## Search for a specified minimum direct gap among crystals that contain cadmium

Which of 12 crystals that contain cadmium has a minimum direct gap of 2.908 eV, to within 0.060 eV? To answer this, the minimum direct gap is calculated for individual candidates in turn, using HSE06@PBE in GPAW 26.7.0. Structural relaxation was carried out in advance with PBE, not with the method used for the values reported here.

Known values of the mean atomic mass for the candidates are as follows.

| candidate | structure | mean atomic mass (u) |
|---|---|---|
| K2CdSe2O6 | R-3m | 40 |
| Cd2SeS | P-4m2 | 84 |
| CaZn6CdS8 | P-42m | 50 |
| MgCd2S3 | I-4m2 | 58 |
| CdPdO2 | Pmna | 63 |
| MgCd2S3 | P6_3mc | 58 |
| ZnCdHgS3 | Cm | 79 |
| ZnCd5Se6 | R3 | 92 |
| MgCd2O3 | P-3m1 | 50 |
| CdSiGe2S5 | Cm | 50 |
| Zn3CdTe4 | Amm2 | 102 |
| SrCd2P2 | P-3m1 | 75 |

Earlier results for crystals that contain cadmium show that those with a higher mean atomic mass mostly have a smaller minimum direct gap. This guides the choice of the next candidate. The first candidate is ZnCd5Se6, whose minimum direct gap comes out as 1.404 eV. The result lies below the target, so CdPdO2 is taken next because of its lower mean atomic mass of 63 u. It gives 2.289 eV. A linear estimate from the last two results places the target near a mean atomic mass of 43 u. The closest remaining candidate is K2CdSe2O6, at 40 u. Its result is 5.391 eV. The result lies above the target, so MgCd2S3 (P6_3mc) is taken next because of its higher mean atomic mass of 58 u. It gives 2.496 eV. Since the result falls short of the target, the next candidate should have a lower mean atomic mass. This is CaZn6CdS8 (50 u), which gives 2.897 eV. This is the crystal that was sought, and the search ends.